Which share of Sn replaced by Al gives TiWSn4 (Fdd2) a lattice parameter a of 5.548 Å, within 0.002 Å? This is found by calculation, with PBEsol in SIESTA. Calculations are limited to 0, 25, 50 and 75 %.

Starting at 25 %, the value comes out at 5.554 Å. Too high. The direction is not yet known, so a second run is made at 75 %. It gives 5.536 Å. Drawing a straight line through the last two results puts the target near 42 %. At 50 %, the nearest available, the value is 5.547 Å. This lies close enough to the target of 5.548 Å, and the search stops after three runs.